Among 10 crystals of space group P31m, the aim was to find one with a longitudinal speed of sound of 8.1 km/s, within 0.3 km/s. Each candidate was calculated separately with SevenNet-l3i5 in SevenNet. The table below lists the volume per atom of each candidate, taken from earlier calculations.

```
candidate    volume per atom (Å³)
ZrTa2Si9C12                11.580
PtPb2                      27.203
Zr2TaSi9C12                11.809
Al6AsN5                    12.177
Rb3As5O9                   22.043
Al2Ga3InN6                 11.937
Si6SnC5                    12.954
Tl3As5O9                   22.592
In6AsN5                    17.840
Zn3Si2GeP6                 20.027
```

Among crystals of space group P31m, a larger volume per atom had mostly come with a lower longitudinal speed of sound in earlier results, so this trend was followed when picking candidates. The first calculation was for Al2Ga3InN6, and the result was 7.3 km/s. The value was too low. The next candidate therefore had a smaller volume per atom: ZrTa2Si9C12, with 11.580 Å³, which gave 7.8 km/s. This was the crystal that was being looked for, so the search ended.